**Locating a wanted elastic constant C13 among crystals of space group P4mm**

The task is to find, among 13 crystals of space group P4mm, the one with an elastic constant C13 of 81 GPa within 5 GPa. Calculations with MACE-MPA-0 in MACE treat the candidates one by one. Earlier calculations provide the formation energy of every candidate. The table shows these values.

| candidate | formation energy (eV/atom) |
|---|---|
| Zr2ZnPt | −0.5464 |
| SrZrPd4Si4 | −0.7166 |
| Mn3Co3Ni4 | 0.0153 |
| TiPdPt2 | −0.5025 |
| TaAl3Ru2 | −0.5737 |
| ZrNbPb2O6 | −2.3384 |
| HfNbPb2O6 | −2.3925 |
| CoPdRu2Si8 | −0.3295 |
| Fe2Co3Ni3 | −0.0341 |
| TiNbPb2O6 | −2.2689 |
| CaNbNO2 | −2.2622 |
| Co3NiPtRu5 | 0.1721 |
| LiLaCu4Ge4 | −0.2834 |

The search relies on a trend from earlier results for crystals of space group P4mm: where the formation energy is higher, the elastic constant C13 is mostly higher as well.

1. The search starts with TaAl3Ru2, whose elastic constant C13 comes out at 134 GPa.
2. The value is too high, so CaNbNO2, with a lower formation energy of −2.2622 eV/atom, comes next and gives 83 GPa.

This crystal is the one the search looks for, so the search stops here.